The target is a volume per atom of 22.8 Å³, within 0.5 Å³. The candidates are 11 crystals that contain europium. One candidate at a time is calculated with PBE+U in VASP. The following table lists each candidate with its mean atomic mass.

```
candidate,structure,mean atomic mass (u)
EuRu2C2,Fddd,76
Eu4Ga16Co3,P4/mmm,83
Eu2Zn5Pb,Cmcm,105
Eu5Zn3Cd2,P4/mmm,118
EuSc2PtSi3,Pnma,74
Eu3Cu3Bi4,I-43d,148
Eu2Ta2O7,Cmcm,71
Eu2PdSi3,P6/mmm,82
SrEuGd4O8,Pmc2_1,71
Eu2Al3Co14,R-3m,64
Eu2In2O5,Pbam,68
```

Among crystals that contain europium, a higher mean atomic mass mostly goes with a larger volume per atom. This rule comes from earlier results. It is used to pick the next candidate.

For EuRu2C2, the first candidate, the volume per atom is 14.1 Å³. The value is too low. The search moves to a higher mean atomic mass. For Eu5Zn3Cd2, with 118 u, the result is 29.8 Å³. The last two results, joined by a straight line, suggest a mean atomic mass of about 99 u. Among those left, Eu2Zn5Pb (105 u) is closest, and it gives 23.1 Å³. With this result the search is complete after three runs. This crystal is the answer.